For TiSi2C3 (P3m1), we look for the biaxial strain in the (0001) plane at which the in-plane stress equals -3.37 GPa within 0.70 GPa. Each run uses LDA in CP2K. The calculations cover only the settings -1.5, -0.75, +0.75 and +1.5 %.

At +0.75 %, the starting point, the calculation yields 3.57 GPa. The value so far is too high. Since more stretching needs more tensile stress, the next run moves to -1.5 %, which gives -7.79 GPa.

From a linear estimate through the last two points, the target lies at about -0.62 %. At -0.75 %, the closest available setting, the calculation gives -3.77 GPa. The value falls within the tolerance, which concludes the search.